A search among crystals that contain nitrogen for a chosen minimum direct gap

The task is to find, among 10 crystals that contain nitrogen, one with a minimum direct gap of 6.83 eV, within 0.20 eV. Candidates are calculated one after another with G0W0@PBE in ABINIT. All calculations start from structures previously relaxed with r2SCAN.

Each candidate is listed with its mean atomic mass, which is known beforehand.

| candidate | structure | mean atomic mass (u) |
|---|---|---|
| BN | rock salt | 12.41 |
| GaInN2 | P3m1 | 53.14 |
| AlBAsN | P3m1 | 31.68 |
| CaMg2N2 | P-3m1 | 23.34 |
| AlN | NiAs type | 20.49 |
| BN | wurtzite | 12.41 |
| AlGaBN3 | P3m1 | 24.92 |
| ScAlN2 | P4/mmm | 24.99 |
| ScN | rock salt | 29.48 |
| Sc2InN3 | P-3m1 | 41.13 |

For crystals that contain nitrogen, earlier results suggest that the minimum direct gap is mostly smaller where the mean atomic mass is higher. We use this as a guide. We start with ScAlN2, which gives 1.66 eV. The value is too low. BN (rock salt), whose mean atomic mass is lower at 12.41 u, comes next and gives 6.80 eV. With this result inside the tolerance, the search stops here, after two runs.